Among 11 crystals of space group C2/m that contain oxygen, we look for a maximum zone-centre phonon frequency without LO shift of 840 cm⁻¹ within 20 cm⁻¹. Candidates are run one after another with SevenNet-0 in SevenNet 0.13.0.

For each candidate, the mean nearest-neighbour distance from earlier calculations is as follows.

```
candidate   mean nearest-neighbour distance (Å)
MgZn2SnO4                                2.1374
ScGaO3                                   1.9070
Li3Al2GaO6                               1.9846
Sc2Sn2O7                                 1.9913
Pb6S5O                                   2.7970
Ca2LuRuO6                                2.0745
HfSi2GeO8                                1.8356
HfNbIr2O8                                2.0344
Li4HgGeO4                                1.9447
ScInO3                                   2.0704
La4GaCuO8                                2.1293
```

Earlier results for crystals of space group C2/m that contain oxygen show that those with a larger mean nearest-neighbour distance mostly have a lower maximum zone-centre phonon frequency without LO shift. This guides the choice of candidates.

We start with MgZn2SnO4, which gives 459 cm⁻¹.

The value lies below the target. Next is ScGaO3, whose mean nearest-neighbour distance of 1.9070 Å is smaller, and it gives 689 cm⁻¹.

Below target, so we choose a smaller mean nearest-neighbour distance. HfSi2GeO8 (1.8356 Å) gives 867 cm⁻¹.

After three runs, no untried candidate has a mean nearest-neighbour distance between 1.8356 Å and 1.9070 Å, which is the range where the results and the search rule place the wanted crystal. Closest was HfSi2GeO8, with 867 cm⁻¹.